# How the biaxial strain in the (111) plane controls the volume per atom of Si3N4 (I-43d)

Using VASP and PBE, we look for the biaxial strain in the (111) plane at which the calculated volume per atom of Si3N4 (I-43d) equals 9.61 Å³, allowing a deviation of 0.02 Å³. The calculations in this exercise can only be run at the following settings: -1, -0.5, 0, +0.5 and +1 %.

Our first run is at +1 %, and it comes out at 9.91 Å³. Since the value is too high and stretching a crystal usually gives it more volume, there is no need to test settings on the other side. The next run, at 0 %, produces 9.75 Å³. If we draw a straight line through the two most recent results, it meets the target near −0.88 %. We therefore run at −1 %, the closest setting we can use, and get 9.60 Å³. Since the value now falls within the tolerance, no further runs are needed, and the search finishes after three runs.